## Search over biaxial strain in the (0001) plane for a chosen mean nearest-neighbour distance of Hf2Ti2CrC5 (R-3m)

For Hf2Ti2CrC5 (R-3m) we search for the biaxial strain in the (0001) plane that gives a mean nearest-neighbour distance of 2.1996 Å within 0.0020 Å. Each run is a PET-OMat-S calculation in UPET 0.3.1. The setup allows runs at -2, -1, 0, +1 and +2 % and at nothing in between.

Our first setting is 0 %. It gives 2.1899 Å. Our last value was too low, and since stretching a crystal usually moves its atoms apart, we know where to look next. The run at +2 % gives 2.2115 Å. A straight line through the last two runs reaches the target at about +0.9 %. The nearest setting we can use is +1 %, and it gives 2.2007 Å. That is within the tolerance, so the search ends here.